The task is to find a crystal among 10 crystals that contain scandium whose minimum direct gap is 3.10 eV. A deviation of 0.08 eV is allowed. We calculate one candidate after another with HSE06 in PySCF. The structures used here come from an earlier relaxation with PBEsol. The table below lists the candidates with their known mean atomic mass.

```
candidate              mean atomic mass (u)
ScAgO2 (P6_3/mmc)                     46.21
ScAlAs2 (P-4m2)                       55.45
ScN (P6_3/mmc)                        29.48
ScAuGe (half-Heusler)                104.85
ScAlGaN3 (P3m1)                       30.61
ScInN2 (P4/mmm)                       46.95
YScInN3 (P3m1)                        48.45
ScInN2 (P3m1)                         46.95
LaScO3 (P3m1)                         46.37
Sc3AlN4 (P-43m)                       27.23
```

Among crystals that contain scandium, a higher mean atomic mass mostly goes with a smaller minimum direct gap. This is known from earlier results. It guides the choice of candidates.

1. The first candidate is ScAlAs2. Its minimum direct gap comes out as 2.15 eV.
2. The result is below the target. The next candidate should have a lower mean atomic mass. We take ScAlGaN3, whose mean atomic mass is 30.61 u. It gives 3.24 eV.
3. We are above the target. Next is ScAgO2, with a higher mean atomic mass of 46.21 u. Its result is 3.80 eV.
4. With ScAgO2, the result moved in the wrong direction. The rule of thumb failed here. Other factors besides the mean atomic mass must matter. The search goes on. We are above the target. Next is YScInN3, with a higher mean atomic mass of 48.45 u. Its result is 3.12 eV.

The value agrees with 3.10 eV within the tolerance. So this crystal is the one we wanted.